The minimum direct gap of crystals that contain antimony and a search for a target value

Our candidates are 13 crystals that contain antimony. The goal is a minimum direct gap of 2.197 eV, within 0.100 eV. Each calculation uses r2SCAN+rVV10 in VASP 6.6.1 and covers one crystal. Before these calculations, the structures had been relaxed with r2SCAN. We do not need to calculate the mean atomic mass. It is known for all candidates:

```
candidate,structure,mean atomic mass (u)
Mg3Sb2,Pn-3m,63.3
K2NbSbO6,Amm2,38.9
Al3BiSbAs,P3m1,81.1
K3SbO4,P-43n,37.9
TlSbO3,R-3,74.8
Al2Ga2SbAs3,Amm2,67.5
AlIn3Sb4,P3m1,107.3
BaCdSbF,P4/nmm,97.6
Al2Ga2SbP3,Amm2,51.0
AlGa2Sb2As,Imm2,80.8
NaMgSb,P4/nmm,56.4
Ge3Sb2Te3S3,Cm,85.5
In4B2Sb3As3,C2,89.2
```

Earlier results give us a rule of thumb for crystals that contain antimony. When the mean atomic mass is higher, the minimum direct gap is mostly smaller. This guides which candidate we try. We start with Mg3Sb2. The result is 0.800 eV. This is too low, so we go to a crystal with a lower mean atomic mass. That is K3SbO4, with 37.9 u. Its result is 3.283 eV. Using a straight line through the last two results, we aim for a mean atomic mass near 49.0 u. The best match left is Al2Ga2SbP3, at 51.0 u. It gives 0.513 eV. From the last two results, a straight line points to a mean atomic mass of roughly 43.0 u. We take K2NbSbO6, with 38.9 u, as the closest. It gives 2.178 eV. So the search ends here, after four runs. This is the crystal we wanted.